**Minimum direct gap as the selection criterion among crystals that contain aluminium**

This search looked for a minimum direct gap of 6.334 eV, within 0.200 eV, among 12 crystals that contain aluminium. The minimum direct gap was computed candidate by candidate with HSE06@PBE in GPAW. The geometries came from an earlier relaxation with PBEsol.

Known values of the mean atomic mass for the candidates were as follows.

| candidate | structure | mean atomic mass (u) |
|---|---|---|
| AlGa5Sb6 | P3m1 | 92.18 |
| BaHfAl2O6 | R32 | 46.58 |
| Al2Ga2SbAsP2 | Cm | 56.51 |
| AlGaAsP | R3m | 50.65 |
| AlGa7Sb8 | P-4m2 | 93.07 |
| AlIn5P6 | Cm | 65.58 |
| AlGa5N6 | R3 | 38.30 |
| Al2Ga2SbAs3 | Fmm2 | 67.49 |
| AlGa2AsP2 | I-4m2 | 50.55 |
| Al5BP6 | Cm | 27.63 |
| LiAlO2 | P4_12_12 | 16.48 |
| Al2HgS4 | spinel | 54.68 |

The search drew on earlier results for crystals that contain aluminium, in which a higher mean atomic mass mostly coincided with a smaller minimum direct gap. For Al2Ga2SbAsP2, the first candidate, the result was 1.243 eV. The result lay below the target. The next candidate, LiAlO2, had a lower mean atomic mass (16.48 u) and gave 6.441 eV. The match was found here, after two runs.